**Thickness of a film with (111) faces as a route to a target band gap in K2S (antifluorite)**

Calculations with r2SCAN in VASP are used to find the thickness of a film with (111) faces at which K2S (antifluorite) has a band gap of 2.576 eV. A deviation of up to 0.008 eV is accepted. Runs can only be done at 4.2, 8.5, 12.7 and 17 Å.

The first setting is 12.7 Å, and it gives 2.553 eV.

The value is too low. With only one run the direction is unknown, so the next run is at 17 Å. It gives 2.572 eV.

This is within the tolerance, and the search ends after two runs.